The aim was a minimum direct gap of 4.83 eV for ZrSiO4 (I4_1/amd), within 0.02 eV, by varying the biaxial strain in the (110) plane. Calculations used AM05 in Quantum ESPRESSO. All structures were first relaxed with r2SCAN. Only 0, +1.5, +3 and +4.5 % are available as settings for the runs.

A first calculation at 0 % yields 4.88 eV.
The result of the first run was too high. That run used a setting at the end of the range, so only one side was left to search. With +3 %, the value was 4.72 eV.
A straight line through the last two runs points to about +0.9 %. The run at +1.5 %, the nearest setting, gives 4.83 eV.
The search stops here, since the result matches 4.83 eV within the tolerance.